Finding the biaxial strain in the (001) plane that gives Al2In2CdHgO8 (Pm) a target density

The density of Al2In2CdHgO8 (Pm) should come to 6.777 g/cm³, within 0.010 g/cm³. Runs with PBE in GPAW search for the biaxial strain in the (001) plane that gives it. We can run at -2.4, -1.6, -0.8 and 0 % only.

A first run at 0 % yields 6.719 g/cm³. The value so far is too low. Since stretching a crystal usually lowers its density, the next run uses −0.8 %, which gives 6.782 g/cm³. The result is within tolerance, which ends the search after two runs.